Question: at what strain along [010] under uniaxial stress is the uniaxial stress of ZrHfN (Cmmm) equal to 5.687 GPa, within 0.600 GPa? Method: PBEsol calculations with the unnamed plane-wave code. Keep in mind that runs can be done at -2, -1, +1 and +2 % and nowhere in between.

The first run, at +1 %, gives 3.040 GPa.

So far the result is too low. We know that more stretching needs more tensile stress, so we move to +2 % and get 5.900 GPa. This meets the target within the tolerance, and the search ends.